Which of 11 crystals that contain platinum has a mean nearest-neighbour distance of 2.7448 Å, within 0.0300 Å? Each candidate is calculated in turn. The calculations use SevenNet-0 in SevenNet. For all candidates, the mean atomic mass is known in advance. The values follow.

```
candidate      structure  mean atomic mass (u)
Fe2NiPt             P3m1                    91
CoCuPtRu            P4mm                   105
PdPt3         Cu3Au type                   173
PtPb2               P31m                   203
Li2Pt4BiAsO8        P4mm                    75
Ba2Pt3O8            R-3m                    76
Fe2CoPt3Rh2         Pmm2                   120
CoPtAsI             P3m1                   114
Fe2PdPt             Cmcm                   103
LaPt                Cmcm                   167
Pd3Pt5Mo4             C2                   140
```

Earlier results for crystals that contain platinum show a trend. Those with a higher mean atomic mass mostly have a larger mean nearest-neighbour distance. This guides the choice. The rule applies only to crystals that contain platinum.

The opening candidate is Fe2PdPt, with a result of 2.6639 Å. The result is below the target. So a crystal with a higher mean atomic mass comes next: CoPtAsI, at 114 u. It yields 2.5301 Å. Against the rule of thumb, CoPtAsI moved the value away from the target. The mean atomic mass does not settle everything. The search carries on. Since the value is too low, we pick a candidate with a higher mean atomic mass. That is Pd3Pt5Mo4, at 140 u, which yields 2.7300 Å. This is the crystal sought. The search is complete.